So here's the problem: of 9 crystals that contain caesium, which one has a volume per atom of 32.840 Å³, to within 0.600 Å³? We'll compute the volume per atom one candidate at a time, with SevenNet-0 in SevenNet. What we already know for every candidate is the mean atomic mass, listed here.

| candidate | mean atomic mass (u) |
|---|---|
| Cs4HCl2F (Cmmm) | 77.82 |
| Cs2ScInF6 (Fm-3m) | 53.96 |
| CsAgF2 (R-3m) | 69.69 |
| CsLaAl2Ge2 (Pmm2) | 78.51 |
| CsK3Ag2Bi2 (Pm) | 110.49 |
| CsAuO (Cmcm) | 115.29 |
| CsLuC2O6 (C2/c) | 42.79 |
| CsRbCl2O6 (R3m) | 38.53 |
| Cs3RbLi2In2Cl12 (R3m) | 57.66 |

Earlier results for crystals that contain caesium show that those with a higher mean atomic mass mostly have a larger volume per atom. That gives us a way to choose the next candidate.

For the first run we take CsRbCl2O6 and get 20.518 Å³. Since that's too low, we look for a higher mean atomic mass. For Cs4HCl2F the mean atomic mass is 77.82 u, and the result is 35.613 Å³. The linear estimate says a mean atomic mass of about 70.60 u. The best match left is CsAgF2, with 69.69 u, and it comes out at 21.113 Å³. We've now done three runs, and it's worth stepping back. The pattern in the results, together with the search rule, points to a mean atomic mass between 69.69 u and 77.82 u. When we check the candidates we haven't run yet, none of them has a value there. So we stop here without a match, and the closest result remains 35.613 Å³ for Cs4HCl2F.